At which pressure does the density of CaMg2HgO4 (R3m) reach 6.66 g/cm³, within 0.04 g/cm³? Calculations with PET-OMat-S+D3(BJ) in UPET 0.3.1 can answer this. Runs were possible at a fixed set of settings only. These were 0, 5, 10, 15 and 20 GPa.

We start at 15 GPa. The result is 6.87 g/cm³. It is known that pressure raises the density. With the value too high, the search turns to 5 GPa. The result there is 6.48 g/cm³. A linear estimate puts the target at roughly 9.6 GPa. We try 10 GPa, the nearest setting, and get 6.68 g/cm³. That meets the target of 6.66 g/cm³, so the search is over.